The question addressed here is which pressure gives MgAu (CsCl type) a density of 11.81 g/cm³, with a tolerance of 0.06 g/cm³. The answer is obtained from PBEsol calculations in Quantum ESPRESSO. Runs can be carried out at 0, 4, 8 and 12 GPa only.

The first run, at 0 GPa, gives 10.64 g/cm³. The present value is too low. As pressure raises the density, the appropriate next setting is 8 GPa. The calculation at this setting gives 11.44 g/cm³. From the last two points, a linear estimate puts the target at roughly 11.7 GPa. Using 12 GPa, the nearest available setting, the calculation gives 11.78 g/cm³. The result matches the target within the tolerance, and the workflow stops after three runs.

The table below lists each of the runs described above in the sequence in which they were carried out.

```
pressure (GPa)  density (g/cm³)
0                         10.64
8                         11.44
12                        11.78
```